Using PBEsol in VASP 6.6.1, we calculated the Young's modulus of one candidate at a time, looking among 12 crystals that contain nitrogen for a value of 169.7 GPa within 20.0 GPa.

The table below lists the formation energy of each candidate, taken from earlier calculations.

| candidate | structure | formation energy (eV/atom) |
|---|---|---|
| NaSnN | P6_3mc | −0.18 |
| Ti3AlN2 | P6_3/mmc | −1.52 |
| ScGa2InN4 | P-42m | −0.68 |
| ZrTiN | Pmn2_1 | −1.39 |
| Sc3AlN4 | P4/mmm | −1.83 |
| Al4PN3 | Pm | −1.06 |
| ZrHf2CN2 | I4mm | −1.70 |
| AlGaPN | Pmn2_1 | −0.47 |
| Ca2CdC3N6 | C2/m | −0.62 |
| Al2B2PN3 | Pm | −0.88 |
| Hf3Sn3N8 | R3 | −0.67 |
| HfTi2CN2 | P-3m1 | −1.64 |

The choice was guided by earlier results for crystals that contain nitrogen: among them, a higher formation energy mostly came with a lower Young's modulus.

1. The search started with Ca2CdC3N6. Its Young's modulus was 56.1 GPa.
2. Since the value was below the target, the search moved to a lower formation energy with Al4PN3, at −1.06 eV/atom, which gave 207.4 GPa.
3. A straight line through the last two results put the target at a formation energy of about −0.95 eV/atom. Of the remaining candidates, Al2B2PN3 came nearest, at −0.88 eV/atom, and gave 279.7 GPa.
4. The rule of thumb failed for Al2B2PN3, whose result moved away from the target. Since formation energy evidently did not settle the matter alone, we carried on. Being too high, the result led to the choice of Hf3Sn3N8, a crystal with a higher formation energy of −0.67 eV/atom, which yielded 77.4 GPa.
5. The linear estimate from the last two runs was a formation energy of about −0.77 eV/atom. Among the crystals left, ScGa2InN4, at −0.68 eV/atom, was nearest, and its calculation gave 167.3 GPa.

The result was within the tolerance of the target, which identified this crystal as the one sought.